To find which of 13 films that contain magnesium reaches an ionisation energy of 6.229 eV (within 0.100 eV), I ran PBEsol in VASP on one candidate after another.

Here is the band gap for each candidate, taken from earlier calculations:

```
candidate,crystal structure,film,band gap (eV)
Mg2SiSnO6(100),–,"10 Å, Sn at the surface",2.32
MgZnTe2(11-20),R3m,4.4 Å,2.62
Mg2P2O7(110),C2/m,15.0 Å,5.00
Sr2MgH5Br(10-10),–,"9 Å, Br at the surface",2.01
Mg2ZnO3(001),I4/mmm,19.0 Å,2.16
MgHg4Te5(100),I-4m2,4.6 Å,1.34
CaMg2Sb2(0001),–,"8 Å, Mg at the surface",1.43
Mg3NiC4(010),Immm,4.3 Å,0.66
MgHgTe2(11-20),R3m,6.9 Å,1.28
Mg2Si(111),antifluorite,11.0 Å,0.47
MgHgO2(11-20),P3m1,8.4 Å,0.95
LiMgN(101),–,"12 Å, Li at the surface",1.27
Mg3Zn2HgO6(100),C2,9.8 Å,1.29
```

Earlier results for films that contain magnesium suggest that the ionisation energy is mostly higher when the band gap is larger. That guided my choice. I began with Sr2MgH5Br(10-10). Its ionisation energy comes out at 4.471 eV. To bring the value up, MgZnTe2(11-20) is chosen for its larger band gap (2.62 eV). Result: 5.683 eV. The value is too low, so Mg2P2O7(110) is tried next for its larger band gap of 5.00 eV. It gives 7.360 eV. Short answer: I didn't find one. Based on the results so far and the rule behind the search, the crystal should have a band gap between 2.62 eV and 5.00 eV, and I have no untried candidate in that range. For reference, the closest was MgZnTe2(11-20) with 5.683 eV.